# The electron affinity of films with (11-20) faces: locating a chosen value

To find which of 12 films with (11-20) faces reaches an electron affinity of 3.5 eV within 0.2 eV, calculations with WC in SIESTA are made candidate by candidate. Structural relaxation preceded these calculations and was done with PBE.

Earlier calculations provide the band gap for every candidate, as collected in the following table.

<table>
<tr><th>candidate</th><th>crystal structure</th><th>film</th><th>band gap (eV)</th></tr>
<tr><td>Na2TaNbO6(11-20)</td><td>R-3</td><td>5.5 Å</td><td>3.354</td></tr>
<tr><td>Si5Ge(11-20)</td><td>P3m1</td><td>3.9 Å, H-capped</td><td>2.094</td></tr>
<tr><td>CsK3Cl4(11-20)</td><td>R-3m</td><td>11.6 Å</td><td>4.582</td></tr>
<tr><td>Sn2Pb3SeS4(11-20)</td><td>R3m</td><td>4.2 Å</td><td>1.457</td></tr>
<tr><td>YAlO3(11-20)</td><td>R-3c</td><td>8.0 Å</td><td>3.903</td></tr>
<tr><td>ZnAlInO4(11-20)</td><td>R3m</td><td>6.6 Å</td><td>1.739</td></tr>
<tr><td>Mg3HgSeS3(11-20)</td><td>P3m1</td><td>6.2 Å</td><td>2.309</td></tr>
<tr><td>GaAlP2(11-20)</td><td>R3m</td><td>5.8 Å</td><td>0.452</td></tr>
<tr><td>HgSnCO(11-20)</td><td>R3m</td><td>14.5 Å</td><td>0.244</td></tr>
<tr><td>LaYO3(11-20)</td><td>P3m1</td><td>7.6 Å</td><td>3.364</td></tr>
<tr><td>AlGa2P3(11-20)</td><td>P3m1</td><td>3.9 Å</td><td>1.998</td></tr>
<tr><td>InCuSeS(11-20)</td><td>P3m1</td><td>4.0 Å</td><td>1.148</td></tr>
</table>

Earlier results for films with (11-20) faces show that those with a larger band gap mostly have a smaller electron affinity, which guides the choice among these candidates. The first candidate is ZnAlInO4(11-20), and its electron affinity comes out as 4.5 eV. That is too high, so a crystal with a larger band gap comes next: Mg3HgSeS3(11-20), whose band gap is 2.309 eV. It gives 3.4 eV. Since this is within the tolerance of the target value, this crystal is the one that was looked for, found after two runs.